# Tuning the transverse strain of SiC (zinc blende) by strain along [111] under uniaxial stress

The strain along [111] under uniaxial stress giving a transverse strain of 0.259 % ± 0.030 % for SiC (zinc blende) is sought. Runs are made with PW91 in GPAW. The available settings are limited to -3, -1.5, +1.5 and +3 %.

At −3 %, 0.320 % is obtained.

Because a crystal that is stretched in one direction usually shrinks across it, and the value obtained so far is too high, the search was moved to −1.5 %. This run gave 0.149 %.

No setting meets the tolerance. The target of 0.259 % lies between the results for −3 % and −1.5 %, which are neighbouring settings, but neither result is close enough. The closest is −3 %, with 0.320 %. A straight line between the two results reaches the target at about −2.5 %.